Calculations with Tersoff in LAMMPS are used to find a suitable pressure for Si2Ge (Imma). The target is a density of 3.583 g/cm³. The tolerance is 0.010 g/cm³. The available settings are limited to 0, 1.5, 3, 4.5 and 6 GPa.

The starting setting is 0 GPa. The calculated value there is 3.420 g/cm³. The value so far is too low. Since pressure raises the density, the next setting is taken from the side this points to. That setting is 1.5 GPa. It gives 3.476 g/cm³. The linear estimate through the two latest points is 4.4 GPa. Rounded to an available setting, this is 4.5 GPa. The calculation there gives 3.579 g/cm³. The target of 3.583 g/cm³ is reached within the tolerance. The search stops after three runs.

The table that follows gives all runs in the sequence in which they were carried out.

```
pressure (GPa)  density (g/cm³)
0                         3.420
1.5                       3.476
4.5                       3.579
```